Search among 10 films with (010) faces for an ionisation energy of 6.642 eV, within 0.100 eV. Each candidate is calculated separately with revTPSS, using VASP. The structures used here are those relaxed with r2SCAN. Previous calculations provide the band gap of all candidates. They are collected in the following table.

| candidate | crystal structure | film | band gap (eV) |
|---|---|---|---|
| Mg3SnPb2Se6(010) | C2/m | 18.5 Å | 0.495 |
| Y2Si2O7(010) | P2_1/c | 16.2 Å | 4.462 |
| Al4GaSb5(010) | Imm2 | 10.9 Å | 0.557 |
| Cd3Se2S(010) | Cmc2_1 | 11.0 Å | 1.425 |
| PbSO3(010) | P2_1/m | 10.6 Å | 3.255 |
| In3AsP2(010) | Imm2 | 18.9 Å | 0.772 |
| ZrHfO4(010) | Pc | 5.2 Å | 4.196 |
| ScTaO4(010) | P-1 | 10.2 Å | 2.524 |
| KClO3(010) | P2_1/m | 8.4 Å | 5.511 |
| CaC2(010) | C2/c | 8.2 Å | 2.277 |

Among films with (010) faces, a larger band gap has mostly gone with a higher ionisation energy in earlier results. The search uses this as a guide.

The first candidate is In3AsP2(010). Its ionisation energy comes out at 5.008 eV.

The last result is too low, so the next candidate has a larger band gap: PbSO3(010), with 3.255 eV. It gives 6.100 eV.

From the last two results, a straight line places the target near a band gap of 4.487 eV. Nearest among those left: Y2Si2O7(010) (4.462 eV). Result: 6.407 eV.

Fitting a straight line to the last two results gives a band gap of roughly 5.386 eV. Of those left, KClO3(010) (5.511 eV) is nearest, and its value is 6.631 eV.

This is the crystal that was looked for. The search took four runs.